At which biaxial strain in the (0001) plane does the volume per atom of FeNiPt (P3m1) reach 12.713 Å³, within 0.020 Å³? Calculations with LDA in SIESTA 5.4.2 answer this. Each candidate setting must come from this list: 0, +1, +2 and +3 %.

The search opens at +1 % with a result of 12.394 Å³. So far the result is too low, and physics points the way: stretching a crystal usually gives it more volume. The search therefore tries +2 % and obtains 12.548 Å³. Fitting a straight line to the last two runs, we expect the target at about +3.1 %. The run at +3 %, the nearest setting, returns 12.699 Å³. The value falls inside the tolerance around the target, which ends the search after three runs.

The table below lists every run described above, in the order we carried them out.

| strain (%) | volume per atom (Å³) |
|---|---|
| 1 | 12.394 |
| 2 | 12.548 |
| 3 | 12.699 |